**A hunt through crystals that contain lead for a given minimum direct gap**

The search covers 13 crystals that contain lead. The goal is a minimum direct gap of 2.00 eV, within 0.10 eV. One by one, candidates get a PBE calculation in FLEUR MaX-R8.1. A separate method, LDA, was used earlier to relax the crystal structures.

For each candidate, the table shows its known mean atomic mass.

```
candidate	structure	mean atomic mass (u)
HfPbSO2	P4/mmm	90
Ba2HfPbO6	P4/mmm	76
LiLaTi4Pb2O12	I4/mmm	47
PbSe	rock salt	143
Pb3SeS2	P-3m1	127
ZrSnPb2O6	P4/mmm	72
Ca2ZrPbO6	P4/mmm	47
CaZr2PbO6	Pmm2	53
Pb2TeSe	R-3m	155
ZrTiPb2S2O4	I4mm	68
Zr2SnPbO6	Pmm2	60
TiPb2O4	I4/mmm	75
HfPbO3	cubic perovskite	87
```

The choice follows a trend seen in earlier results for crystals that contain lead. In these crystals, the minimum direct gap mostly falls as the mean atomic mass rises. A higher mean atomic mass usually means a smaller minimum direct gap. Ba2HfPbO6 comes first. It gives 1.06 eV. To bring the value up, we need a lower mean atomic mass. LiLaTi4Pb2O12 has 47 u and gives 2.06 eV. The answer is LiLaTi4Pb2O12. Its result, 2.06 eV, meets the target after two runs.